## Finding the thickness of a film with (101) faces that gives CrSb2 (I4/mcm) the wanted net spin moment per atom

The question is simple to state: what thickness of a film with (101) faces gives CrSb2 (I4/mcm) a net spin moment per atom of 0.94 μB, to within 0.03 μB? Calculations with PBE in VASP 6.6.1 provide the answer. For this question, I am limited to 4.3, 6.5, 8.6 and 10.8 Å.

My first run is at 4.3 Å. The result is 1.27 μB. My first run used a setting at the end of the range, and its value came out too high. Only settings on one side remain, so I try 8.6 Å next, which gives 0.80 μB.

I now know the target lies between the results at 4.3 Å and 8.6 Å. Trying 6.5 Å, between those two, I get 0.96 μB. With this I have reached 0.94 μB within the tolerance, after three runs in all.